Using CP2K with rev-vdW-DF2, we calculate the minimum direct gap of 9 crystals that contain arsenic one by one until one comes to 0.348 eV, within 0.070 eV. Structures used here come from earlier relaxations with r2SCAN.

We start from the mean atomic mass of each candidate, already available and shown below.

| candidate | structure | mean atomic mass (u) |
|---|---|---|
| Ga7As6P | R3m | 69.2 |
| Sr2Ca2As2O | Cmm2 | 60.2 |
| Ga2In2AsP3 | Pmm2 | 67.1 |
| Al2GaAsP2 | Imm2 | 43.4 |
| Al7As6P | R3m | 47.8 |
| Ga7BAs8 | Pm | 68.6 |
| Sr3As4 | Fdd2 | 80.4 |
| GaIn2AsP2 | Imm2 | 72.7 |
| NaAsF4 | R-3m | 29.0 |

Earlier results for crystals that contain arsenic show that those with a higher mean atomic mass mostly have a smaller minimum direct gap. This guides the choice of candidates. We begin with Ga2In2AsP3, which gives 0.425 eV. Too high. The next choice is Ga7BAs8, whose mean atomic mass of 68.6 u is higher, and its result is 0.330 eV. The result is close enough to 0.348 eV, and this crystal completes the search.